### The biaxial strain in its plane at which InSe (single layer) reaches a target band gap

Target: a band gap of 2.339 eV for InSe (single layer), within 0.030 eV, reached by adjusting the biaxial strain in its plane. Method: PBE0@PBE, in GPAW. Structural relaxation was not part of these runs. It had been done before, with PBE. We can perform runs at 0, +1, +2 and +3 %, but at no other settings.

A first calculation at 0 % returns 2.708 eV. The value obtained at the extreme setting used first is too high. This leaves only the settings on one side to be examined, beginning with +1 %, for which the calculation gives 2.518 eV. A linear estimate from the last two points puts the target near +1.9 %, so the run is made at +2 %, the closest setting available, and gives 2.330 eV. The deviation from the target is now within the tolerance. The search therefore ends after three runs.